**Which of the crystals that contain indium has the minimum direct gap we are after?**

We have 16 crystals that contain indium and want the one with a minimum direct gap of 0.56 eV, allowing 0.05 eV. The minimum direct gap is calculated with HSE06+D3(BJ) in VASP for one candidate at a time. For the geometry, we used structures that had already been relaxed with r2SCAN. We already know the mean atomic mass of all candidates. They are listed below.

```
candidate	mean atomic mass (u)
GaIn5P6 (P3m1)	69.14
Ga3In2As5 (Imm2)	81.34
Ga2In4As3P3 (Cm)	76.37
Ga2InAsP2 (Cm)	65.19
Al2GaIn2P5 (R3m)	50.82
Ga3In2As4P (R3m)	76.95
Al2InSbAs2 (P3m1)	73.40
InAs (zinc blende)	94.87
Ga2InN3 (P6_3mc)	49.38
AlIn4As3P2 (R3m)	77.30
Ga3In2P5 (R3m)	59.37
In3SbP2 (Imm2)	88.03
Al2InSb2As (Cm)	81.20
In3SbAsP (Pm)	95.35
Ga2InAs3 (P6_3mc)	79.84
InBP2 (P-4m2)	46.89
```

Among crystals that contain indium, earlier results show the minimum direct gap mostly falling as the mean atomic mass rises: a higher mean atomic mass usually means a smaller minimum direct gap. This guides the search.

We start with Ga2InAsP2. Its minimum direct gap is 1.70 eV.

The result is above the target. We therefore pick a crystal with a higher mean atomic mass, In3SbAsP (95.35 u), and get 0.22 eV.

A linear estimate gives a mean atomic mass of about 88.42 u for the target. The nearest remaining candidate is In3SbP2 (88.03 u), which gives 0.64 eV.

Fitting a straight line through the last two results, the target lies near a mean atomic mass of 89.42 u. So we try InAs, with a mean atomic mass of 94.87 u, and obtain 0.39 eV.

The search ends here without a hit. The rule that guided it, combined with what we computed, points to a mean atomic mass somewhere from 88.03 u to 94.87 u. There is no untried candidate in that interval, so we stop. For the record, the closest result was the one for In3SbP2, at 0.64 eV.